This section describes a search for the compressive stress along x that brings the minimum direct gap of TiO2 (anatase) to 2.86 eV, with a tolerance of 0.01 eV. All runs use r2SCAN in the unnamed plane-wave code. Runs are possible at the following settings only: -5, 0, 1 and 2 GPa.

The first run is made at 1 GPa and gives 2.88 eV. The value obtained so far lies above the target. To determine the direction in which to proceed, a run at 0 GPa is added, and 2.86 eV is obtained. This is within the tolerance around the target of 2.86 eV, and the search is ended after two runs.